### Finding the pressure that gives AgBr (rock salt) a target elastic constant C11

The aim of this search is to find the pressure at which the elastic constant C11 of AgBr (rock salt) reaches 154.7 GPa, within 3.0 GPa. Each run is a PBEsol calculation in Quantum ESPRESSO 7.5. Only the settings 2, 4, 6 and 8 GPa can be computed.

The first run, at 4 GPa, gives 118.9 GPa. The result lies below the target. With only one run, the direction is not yet known, so the next run is placed at 2 GPa. It gives 99.4 GPa.

A straight line through the last two runs reaches the target at about 7.7 GPa. The nearest available setting is 8 GPa, which gives 154.9 GPa. With this result inside the tolerance, the workflow stops, having used three runs in total.